Share of P replaced by As as a handle on the volume per atom of AlGa3P4 (P-43m)

Which share of P replaced by As gives AlGa3P4 (P-43m) a volume per atom of 21.611 Å³, within 0.100 Å³? Calculations with PBE in CP2K 2026.2 will tell us. Before guessing, remember that the setting can only be 0, 25, 75 and 100 %, because those are the runs we are able to do.

The first run, at 0 %, gives 20.950 Å³. Because the first run used an extreme setting and undershot, every remaining candidate lies on the same side. Next up is 25 %, and it comes out at 21.669 Å³. So we are within the tolerance of the target and can stop here.